## A screen of crystals of space group Pmn2_1 by minimum direct gap

Out of 11 crystals of space group Pmn2_1, which one has a minimum direct gap of 2.3 eV (within 0.2 eV)? To find out, we calculated the minimum direct gap for the candidates one after the other, using PBE in VASP.

For each candidate, the volume per atom is known from previous calculations:

```json
[
  {"candidate": "Cs2InAuCl6", "volume per atom (Å³)": 33.5},
  {"candidate": "OsTeSe", "volume per atom (Å³)": 21.3},
  {"candidate": "Cs2InAuI6", "volume per atom (Å³)": 46.6},
  {"candidate": "PbSO4", "volume per atom (Å³)": 15.7},
  {"candidate": "ZnBeO2", "volume per atom (Å³)": 9.4},
  {"candidate": "Ca2SeSO6", "volume per atom (Å³)": 14.7},
  {"candidate": "LiAgH2", "volume per atom (Å³)": 10.6},
  {"candidate": "TaNbS5", "volume per atom (Å³)": 32.3},
  {"candidate": "LiAgCl2", "volume per atom (Å³)": 24.1},
  {"candidate": "ZnCdSe2", "volume per atom (Å³)": 26.6},
  {"candidate": "GaInAsP", "volume per atom (Å³)": 25.0}
]
```

Among crystals of space group Pmn2_1, earlier results show that a smaller minimum direct gap is mostly found where the volume per atom is larger. This guided our choice.

We started with OsTeSe, which gives 0.9 eV. This is too low, so next we tried a crystal with a smaller volume per atom: LiAgH2, whose volume per atom is 10.6 Å³. It gives 2.0 eV. The value is below the target, so we picked ZnBeO2, which has a smaller volume per atom (9.4 Å³). Its result is 2.3 eV. That is close enough, so this is the one.